### The work function of films with (100) faces and a search for a set value

Among 10 films with (100) faces, we search for a work function of 2.74 eV, with a tolerance of 0.07 eV. The work function is calculated for one candidate after another, with PBEsol in VASP. The following table gives the mean nearest-neighbour distance of every candidate, taken from earlier calculations.

| candidate | crystal structure | film | mean nearest-neighbour distance (Å) |
|---|---|---|---|
| BaFe2AsP(100) | I4mm | 3.8 Å | 2.420 |
| La2InNi2(100) | P4/mbm | 11.3 Å | 2.680 |
| SiC(100) | Pmma | 9.0 Å | 1.765 |
| Sn4SO7(100) | – | 11 Å, S at the surface | 2.100 |
| MoSiO4(100) | Cmmm | 9.5 Å | 1.819 |
| CuSnO2(100) | I4mm | 3.8 Å | 1.967 |
| Al2NiCu(100) | Imm2 | 5.5 Å | 2.376 |
| Pt2Si(100) | I4/mmm | 3.9 Å | 2.410 |
| W3SbP2(100) | – | 8 Å, Sb at the surface | 2.511 |
| ScTaAl2(100) | Pmn2_1 | 3.8 Å | 2.655 |

The choice was guided by earlier results for films with (100) faces. In that group, those with a larger mean nearest-neighbour distance mostly have a smaller work function.

Our first candidate is MoSiO4(100), with a calculated work function of 5.95 eV. The value is too high, so the next crystal needs a larger mean nearest-neighbour distance. We try La2InNi2(100) (2.680 Å) and get 2.72 eV. That matches the target of 2.74 eV within the tolerance. The search ends with this crystal.